We look for the pressure that brings the mean nearest-neighbour distance of Co4Si3Ge (R3) to 2.3592 Å, allowing a tolerance of 0.0010 Å. The calculations use GFN1-xTB in tblite. Since calculations could be done at 0, 2.5, 5 and 7.5 GPa only, the question must be answered among these values.

At 0 GPa, the starting point, the result is 2.3806 Å.

The value so far is too high. Since pressure usually brings the atoms closer together, the next setting to try is 5 GPa, which gives 2.3658 Å.

Drawing a straight line through the last two results, we expect the target near 7.2 GPa. We therefore run at 7.5 GPa, the closest available setting, and obtain 2.3589 Å.

This lies within the tolerance, so 2.3592 Å counts as reached after three runs in total.